This search goes through 14 crystals that contain oxygen, one at a time, until one shows a mean nearest-neighbour distance of 2.276 Å within 0.030 Å. Method: SevenNet-l3i5 in SevenNet. Known mean atomic mass of each candidate:

```
candidate            mean atomic mass (u)
SiO2 (I4/mmm)                       20.03
NaTaO3 (R3c)                        50.39
AlInCu2O4 (P-3m1)                   41.61
Ba3Zr2HfO9 (P4/mmm)                 61.13
LaCuTeO (P4/nmm)                    86.51
IrSnO4 (Cmmm)                       62.49
SrZrO3 (Imma)                       45.37
Ba3Zr2SnO9 (P-3m1)                  57.14
CaRuO3 (I4/mcm)                     37.83
MgN2O6 (Pa-3)                       16.48
NaFeO2 (R-3m)                       27.71
LaAlPbO4 (I4mm)                     62.44
MgCu3O4 (Pm)                        34.87
ScInO3 (P6_3/mmc)                   41.55
```

In crystals that contain oxygen, mean atomic mass is a useful guide, since earlier results mostly pair a higher mean atomic mass with a larger mean nearest-neighbour distance.

MgCu3O4 is calculated first and gives 1.940 Å.

To raise the result, the next crystal has a higher mean atomic mass: Ba3Zr2SnO9, at 57.14 u. Its calculation gives 2.284 Å.

Close enough to 2.276 Å, so this crystal is the one looked for.